This section searches 14 crystals of two elements for a Young's modulus of 85.60 GPa, with a tolerance of 10.00 GPa. The calculations use MACE-MPA-0 in MACE 0.3.16 and proceed candidate by candidate.

For each candidate, the mean nearest-neighbour distance is already known from previous calculations. The table below shows these values.

```
candidate             mean nearest-neighbour distance (Å)
ThPt2 (cubic Laves)                                  2.93
Al3Pt (Cu3Au type)                                   2.75
PdIr3 (Cu3Au type)                                   2.74
PdPt3 (R-3m)                                         2.80
NiCu4 (R-3m)                                         2.53
HfB2 (P6/mmm)                                        2.05
In2Pt (antifluorite)                                 2.81
ScBi (rock salt)                                     3.01
TiSi2 (P6_222)                                       2.54
LiAl7 (P-6m2)                                        2.84
WSn2 (P6_422)                                        2.90
OsSi (P2_13)                                         2.40
Fe4Ni (I4/m)                                         2.47
MoO2 (P4_2/mnm)                                      2.02
```

Among crystals of two elements, a larger mean nearest-neighbour distance has in earlier results mostly gone together with a lower Young's modulus. The search draws on this tendency.

A first calculation for NiCu4 gives a Young's modulus of 146.21 GPa.

Since the value is too high, the next candidate should have a larger mean nearest-neighbour distance. For PdIr3 (2.74 Å), the result is 404.63 GPa.

Contrary to the rule of thumb, PdIr3 takes the result further from the target. Other factors besides the mean nearest-neighbour distance must play a part. We go on. Since the value is too high, the next candidate should have a larger mean nearest-neighbour distance. For ScBi (3.01 Å), the result is 85.98 GPa.

This value is close enough to the target of 85.60 GPa. The search among the crystals ends here.